For YTaSi2O8 (I-4m2), we want to find the strain along [100] under uniaxial stress at which the minimum direct gap comes to 5.518 eV, within 0.008 eV. We answer this with calculations using HSE06@PBE in GPAW. The crystal structures used here were relaxed beforehand with a different method, PBE. To answer this, we work with a short list of settings: -2, -1, 0, +1 and +2 %. No other settings can be used for the runs.

The first run, at -2 %, gives 5.604 eV.

A value that is too high at an extreme setting narrows the search a good deal: only the settings on one side are left. Following this, we move on to 0 %. The calculation gives 5.522 eV. We have reached 5.518 eV within the tolerance, and the search ends here.